# InSb (wurtzite): finding the biaxial strain in the (0001) plane that gives the wanted strain normal to the plane

At what biaxial strain in the (0001) plane does the strain normal to the plane of InSb (wurtzite) reach -0.393 %, within 0.080 %? We answer this with PBE calculations in CP2K. Only a fixed set of settings can be run: -1.6, -0.8, +0.8 and +1.6 %.

The first try is at -1.6 %, and it gives 0.797 %.

With the value too high, we look to what we know: a crystal that is stretched in a plane usually gets thinner across it. This points to -0.8 %, which gives 0.390 %.

From the last two runs, a linear estimate puts the target at about +0.74 %. We take +0.8 %, the closest available. It gives -0.384 %.

Target met: +0.8 % gives -0.384 %. In total we made three runs.